Which of 14 films with (110) faces has an ionisation energy of 4.7 eV, within 0.1 eV? The ionisation energy is calculated with PBE in the unnamed plane-wave code, one candidate at a time.

Each candidate's band gap, taken from earlier calculations, is listed below.

```
candidate          crystal structure                     film  band gap (eV)
Ge(110)                      diamond         18.3 Å, H-capped           0.29
Ga2SbAs(110)                       –   9 Å, As at the surface           0.60
Y2Si2O7(110)                    C2/m                    5.4 Å           3.68
CdTe(110)                zinc blende                    7.0 Å           1.47
MgO(110)                   rock salt                    6.0 Å           1.97
SnPb3Te3Se(110)               P4/mmm                    6.4 Å           0.92
Pb6Te2SeS3(110)                 P2/m                    3.8 Å           0.40
Na5La3Dy2O10(110)                  –   8 Å, Dy at the surface           0.42
NaFeF3(110)                     Cmcm                    6.0 Å           0.37
AlN(110)                 zinc blende                   18.6 Å           2.74
Ga5Bi2Sb3(110)                     –  11 Å, Bi at the surface           0.31
GeSn(110)                zinc blende         11.0 Å, H-capped           0.29
Sb4Te3Se3(110)                  C2/m                    3.5 Å           0.15
AlB2P3(110)                   Cmc2_1                   10.3 Å           1.05
```

The choice is guided by earlier results for films with (110) faces: a larger band gap mostly means a higher ionisation energy.

For Y2Si2O7(110), tried first, the ionisation energy comes out at 6.1 eV. To come down, the search turns to a smaller band gap: MgO(110) (band gap 1.97 eV) yields 4.7 eV. So this crystal is the one sought.